Calculations with RPBE in Quantum ESPRESSO 7.5 were used to find, among 11 crystals that contain arsenic, one whose minimum direct gap is 0.973 eV, within 0.050 eV. One candidate was calculated at a time. Before these calculations, the structures were relaxed with PBEsol. The candidates are listed below together with their mean atomic mass, known from before.

```
candidate,mean atomic mass (u)
Al2GaAs2P (P3m1),50.8
Ga4SbAs2P (Pmm2),72.7
TaAsO4 (Cmmm),53.3
Al2AsP (R3m),40.0
Ga2AsP (R3m),61.3
NaZnAs (P4/nmm),54.4
In2AsP (R3m),83.9
AlGa2AsP2 (Imm2),50.5
Al2SbAs (Pmn2_1),62.7
AlInAsP (Cc),61.9
NaMgAs (P4/nmm),40.7
```

Among crystals that contain arsenic, earlier results indicate that the minimum direct gap is mostly smaller where the mean atomic mass is higher. This served as a guide in the search. First, NaMgAs was calculated, with a result of 1.197 eV. The result exceeded the target, and AlGa2AsP2, whose mean atomic mass was 50.5 u, was chosen for its higher mean atomic mass. It gave 1.694 eV. The rule of thumb did not hold for AlGa2AsP2: its result lies further from the target. So more than the mean atomic mass counts, and further candidates were calculated. To bring the result down, Al2SbAs was taken next, as its mean atomic mass of 62.7 u is higher. It gave 0.999 eV. This crystal is therefore the one that was looked for, and the search was ended there.